### Search over share of Pt replaced by Pd for a target bulk modulus in PtAs2 (Pa-3)

This section determines the share of Pt replaced by Pd that gives PtAs2 (Pa-3) a bulk modulus of 136.04 GPa, within 1.00 GPa, from PET-OMAD-S calculations in UPET. The available settings are limited to 0, 25, 50, 75 and 100 %.

The search begins at 100 %, which gives 119.08 GPa.

Because the first run already sits at the end of the available range and its result is too low, the search continues on the one remaining side with 50 %, which yields 129.70 GPa.

A linear estimate from the last two runs places the target near 20 %. We run the closest available setting, 25 %, and obtain 135.60 GPa.

This value is within the tolerance, which ends the search.